**Matching a set mean nearest-neighbour distance for CaCu2O4 (I4_1/a) by varying the biaxial strain in the (001) plane**

To find the biaxial strain in the (001) plane giving CaCu2O4 (I4_1/a) a mean nearest-neighbour distance of 1.9269 Å (tolerance 0.0010 Å), a series of MACE-MPA-0 calculations was carried out in MACE. Calculations are available only at -4.5, -3, -1.5 and 0 %.

A first run at -1.5 % yields 1.9352 Å.

At this stage the result is too high. It is known that stretching a crystal usually moves its atoms apart, so the search moved to -4.5 %, which gave 1.9185 Å.

A linear estimate from the last two runs puts the target at roughly -3.0 %. The closest setting available is -3 %, and it gives 1.9266 Å.

That is close enough to the target of 1.9269 Å, and the search stops after three runs.

Below is the full set of runs, listed in the order performed.

```
strain (%),mean nearest-neighbour distance (Å)
-1.5,1.9352
-4.5,1.9185
-3,1.9266
```